We determine at what isotropic strain the width of the top valence band of ZnO (wurtzite) comes to 1.97 eV within a tolerance of 0.01 eV. The calculations are carried out with PBEsol in the unnamed code. Within the present set of calculations, the setting can take only the values -3, -2.4, -1.8, -1.2, -0.6 and 0 %, and values in between are not accessible.

A first calculation at 0 % gives a value of 1.83 eV. The extreme setting used in the first run produced a value that was too low, which leaves only one side of the range open. The run with −1.8 % follows and gives 1.96 eV. That is close enough to the target, so the search stops at this point, having taken two runs.